## Finding the biaxial strain in the (100) plane that gives Si2GeN4 (Pm) a target band gap

Target: a band gap of 4.04 eV ± 0.01 eV for Si2GeN4 (Pm). The setting varied is biaxial strain in the (100) plane, and each run is an r2SCAN calculation in VASP 6.6.1. The calculations use structures previously relaxed with a different method, PBE. The available settings are limited to -2.4, -1.6, -0.8 and 0 %.

At 0 %, the starting point, the result is 3.93 eV.
An undershoot at the very first run, which used the outermost setting, leaves a single direction open. Moving one step in that direction, to -0.8 %, gives 4.04 eV.
That lies close enough to 4.04 eV, and the search stops after two runs.